At what pressure does LiAlO2 (R-3m) get a c-axis lattice thermal conductivity at 300 K of 11.5 W/(m K), within 0.1 W/(m K)? Calculations with PBEsol in ABINIT 10.8.3 answer that. Keep in mind that calculations could only be done for 0, 1.5, 3 and 4.5 GPa.

At 0 GPa, the first calculation comes out at 10.1 W/(m K).

With the first run at the end of the range already too low, the search could only move one way. Running 1.5 GPa gave 10.9 W/(m K).

Based on a straight line through the previous two runs, about 2.6 GPa should do it. Running at 3 GPa, the nearest option, gives 11.5 W/(m K).

That matches 11.5 W/(m K) within tolerance, so the search is done.